For ZnO (rock salt), the question is which pressure yields a minimum direct gap of 4.08 eV, within 0.03 eV. The answer is sought through HSE06@PBE calculations performed with GPAW 26.7.0. All calculations start from geometries previously relaxed with PBEsol. Calculations are available only at the following settings: 0, 3, 6 and 12 GPa.

A first calculation is made at 0 GPa, with the result 3.81 eV.

An extreme setting was used for the first run, and the resulting value fell short of the target. The remaining settings all lie on one side of it. Of these, 3 GPa came next and gave 3.96 eV.

From the last two runs, a linear estimate puts the target at approximately 5.4 GPa. The nearest setting that can be used is 6 GPa, which gives 4.09 eV.

The value is sufficiently close to the target of 4.08 eV, and the search is complete after three runs.